Using VASP with r2SCAN, candidates from 15 crystals of space group Cmmm are calculated one by one until the mean nearest-neighbour distance matches 2.1473 Å within 0.0400 Å. Each candidate's mean atomic mass is given below. It does not need to be calculated:

| candidate | mean atomic mass (u) |
|---|---|
| TiVSi2 | 38.74 |
| ZnPb3Te4 | 149.67 |
| TaFeO4 | 50.13 |
| GaIn | 92.27 |
| SrCaZr2O6 | 40.61 |
| NbW7 | 172.47 |
| PtIr | 193.65 |
| TiSnS4 | 49.14 |
| SnPb3Te4 | 156.34 |
| La2YAl3O9 | 39.44 |
| Hf2SiGeO8 | 48.81 |
| Sr2OF2 | 45.85 |
| Ti3CN2 | 30.60 |
| Al4CuPt2Ir | 94.23 |
| WMo3 | 117.92 |

For crystals of space group Cmmm, the mean atomic mass and the mean nearest-neighbour distance mostly rise together in earlier results, with a higher mean atomic mass going with a larger mean nearest-neighbour distance. The choice below follows this. We start with TiVSi2. Its mean nearest-neighbour distance comes out as 2.5144 Å. The result is too high, so the search moves to a lower mean atomic mass. For Ti3CN2, with 30.60 u, the value is 2.1265 Å. That is within the tolerance, so this crystal is the answer, found after two runs.